**Finding the strain along [0001] under uniaxial stress that gives Al3AsPN (P3m1) a chosen transverse strain**

For Al3AsPN (P3m1), we search for the strain along [0001] under uniaxial stress that brings the transverse strain to −0.342 %, allowing a deviation of 0.040 %. All runs use PBE in VASP. Only the following settings are available for runs: -1.5, -0.75, +0.75 and +1.5 %.

We begin at +0.75 % and obtain −0.187 %.

Our current result is too high. We know that a crystal that is stretched in one direction usually shrinks across it, and this tells us to move to +1.5 %. There the value is −0.356 %. We have reached the target of −0.342 % within the tolerance, which ends the search.